Using the unnamed code with PBE, the workflow calculates the Fermi velocity of 12 crystals of space group P-3m1 one by one until it finds a value of 4.416 ×10⁵ m/s, within 0.200 ×10⁵ m/s. The table below gives the mean atomic mass of each candidate, which is available before the search begins.

```
candidate	mean atomic mass (u)
CoNiAs2	66.9
AgPtSn2	135.1
Nb2W	123.2
ZrTaN2	75.0
NbMoAs2	84.7
Fe2Pd	72.7
AuPtSn2	157.4
PtAs2	115.0
CuPtSn2	124.0
TaNbN2	75.5
AuRhSn2	134.3
Ni2Pd	74.6
```

Earlier results for crystals of space group P-3m1 indicate that a higher mean atomic mass mostly goes with a higher Fermi velocity, and the workflow uses this to choose among the candidates.

The search starts with CuPtSn2, and the calculation gives 8.802 ×10⁵ m/s. This is too high, so the next candidate should have a lower mean atomic mass. The choice is CoNiAs2, whose mean atomic mass is 66.9 u, and it gives 4.373 ×10⁵ m/s. With this value the crystal meets the requirement, and no further candidates need to be calculated.